The task is to find the biaxial strain in the (010) plane at which OsAs2 (Pnnm) has a density of 11.074 g/cm³, to within 0.010 g/cm³. The density is calculated with LDA in SIESTA. Calculations can only be carried out at the following settings: 0, +0.5, +1 and +1.5 %.

A first run is made at 0 %, and it gives 11.158 g/cm³.
The value so far is too high. Since stretching a crystal usually lowers its density, the next setting to try is +0.5 %, which gives 11.068 g/cm³.
No more runs are needed, since this result is within the tolerance of the target.